The question is at which pressure the volume per atom of HfSnSe3S (P3m1) reaches 22.51 Å³, within 0.10 Å³. This can be answered with calculations using PBE+D3(BJ) in GPAW 26.7.0. Runs can be set up at 0, 1.5, 3 and 4.5 GPa, but not at any setting other than these.

Starting at 0 GPa, the calculation gives 24.12 Å³.

The value so far is too high. Since pressure lowers the volume per atom, the next setting to try is 3 GPa, which gives 22.48 Å³.

So 3 GPa does the job, giving 22.48 Å³. That took two runs altogether.

For reference, interpolation between the runs puts exactly 22.51 Å³ at about 2.95 GPa.